Here we search 8 films that contain titanium for one with an electron affinity of 2.599 eV, with a tolerance of 0.100 eV. Each step is a PBE+U calculation in SIESTA for a single candidate. The structures used here were relaxed beforehand with PBEsol, another method.

The following table collects the band gap of each candidate from earlier calculations.

\begin{tabular}{lrrr}
\hline
candidate & crystal structure & film & band gap (eV) \\
\hline
Sr2HfTiO6(100) & I4/m & 8.4 Å & 3.26 \\
ZrTiO4(100) & C2/m & 10.1 Å & 2.22 \\
TiO2(010) & Pbca & 9.2 Å & 3.07 \\
Sr2ZrTiO6(100) & I4/m & 5.6 Å & 3.90 \\
Ti5Se2O8(001) & – & 12 Å, Se at the surface & 0.75 \\
Ti5S2O8(001) & – & 12 Å, S at the surface & 1.24 \\
TiGeO4(010) & Cmmm & 9.6 Å & 1.12 \\
HfTiO4(110) & C2/m & 3.6 Å & 4.19 \\
\hline
\end{tabular}

A useful pattern from earlier results: among films that contain titanium, a larger band gap mostly comes with a smaller electron affinity. We will use this as a guide.

Our first calculation is for TiGeO4(010), with a result of 6.157 eV. The result is above the target. Following the rule of thumb, we move to a larger band gap and choose Sr2ZrTiO6(100) (3.90 eV), which gives 1.142 eV. A linear estimate from the last two results suggests a band gap of about 3.09 eV. Among the crystals still left, TiO2(010) is nearest, at 3.07 eV. Its result is 4.728 eV. If the band gap and the result were linked by a straight line, the target would sit at about 3.56 eV. We choose Sr2HfTiO6(100), whose band gap of 3.26 eV is closest, and get 2.622 eV. This lies within the tolerance, so the search ends with this crystal.